### Tuning the minimum direct gap of CsAlTeSe (Fmmm) by strain along [010] under uniaxial stress

The task in this entry is to find the strain along [010] under uniaxial stress at which the minimum direct gap of CsAlTeSe (Fmmm) comes to 2.292 eV, with a tolerance of 0.006 eV. I use PBE in VASP. Calculations can be done at -1.5, 0, +1.5 and +3 % and at no other settings.

I start at 0 % and obtain 2.248 eV.

The value is below the target. A single run does not tell me the direction, so I try +1.5 % next and get 2.288 eV. With this value inside the tolerance, the search is complete after two runs.